**Choosing the pressure that gives AlCo (CsCl type) a wanted bulk modulus**

The task is to find the pressure that gives AlCo (CsCl type) a bulk modulus of 218.95 GPa. The result may differ from the target by 2.00 GPa. Each run uses PBEsol in Quantum ESPRESSO 7.5. The only settings that can be computed are 0, 3, 6, 9 and 12 GPa.

At 0 GPa, the first run gives 194.98 GPa. The first run was made at a setting at one end of the range, and its value was too low, so only settings on one side remain. The next run therefore uses 3 GPa, which gives 207.43 GPa. A straight line through the two latest runs suggests about 5.8 GPa. The run is made at 6 GPa, the closest available setting. It gives 219.79 GPa. This is within the tolerance of the target. The search stops here.